At which biaxial strain in the (0001) plane does the in-plane stress of Si3Sn (P3m1) reach 1.44 GPa, within 0.30 GPa? This is answered by calculations with GFN1-xTB in tblite 0.8.0. For this question, the available settings are -2, -1, +1 and +2 % only.

A first calculation at −1 % gives −1.49 GPa.
The value so far is too low. Since more stretching needs more tensile stress, the next setting is +2 %, which gives 2.63 GPa.
A straight line through the last two points puts the target near +1.1 %. We run at +1 %, the nearest available setting, and obtain 1.34 GPa.
This agrees with the target of 1.44 GPa to within the tolerance, which ends the search after three runs.

The table that follows summarizes every run above, ordered as performed.

| strain (%) | in-plane stress (GPa) |
|---|---|
| −1 | −1.49 |
| 2 | 2.63 |
| 1 | 1.34 |